Screening crystals of space group P4/mmm that contain platinum for a target density of states near the Fermi level

The aim here is to find which of 8 crystals of space group P4/mmm that contain platinum has a density of states near the Fermi level of 0.40 states/eV per atom within 0.06 states/eV per atom, calculating the density of states near the Fermi level with LDA (VWN) in FLEUR for one candidate at a time. Each structure entered these calculations after a prior relaxation with r2SCAN. Known values of the mean atomic mass for all candidates are collected in the following table.

\begin{tabular}{lr}
\hline
candidate & mean atomic mass (u) \\
\hline
AlCuPt2 & 120.17 \\
FeNiPt2 & 126.17 \\
MnCoPt6 & 160.54 \\
InCuPt2 & 142.13 \\
CuAgPt2 & 140.39 \\
NiPt & 126.89 \\
PdPt & 150.75 \\
PtRu & 148.07 \\
\hline
\end{tabular}

Earlier results for crystals of space group P4/mmm that contain platinum show that those with a higher mean atomic mass mostly have a higher density of states near the Fermi level, and this guided the choice of candidates.

PdPt is taken first, and its density of states near the Fermi level comes to 1.92 states/eV per atom.

To bring the value down, the search moves to a lower mean atomic mass and takes AlCuPt2 (120.17 u), which gives 0.19 states/eV per atom.

A linear estimate based on the last two results suggests a mean atomic mass of about 123.88 u. The nearest remaining candidate is FeNiPt2, at 126.17 u, with a result of 1.00 states/eV per atom.

After three runs, the search closes without finding the crystal. The rule that guided it, applied to the values obtained, calls for a mean atomic mass from 120.17 u to 126.17 u, but no remaining candidate has a mean atomic mass in that range. The closest value came from AlCuPt2, which gave 0.19 states/eV per atom.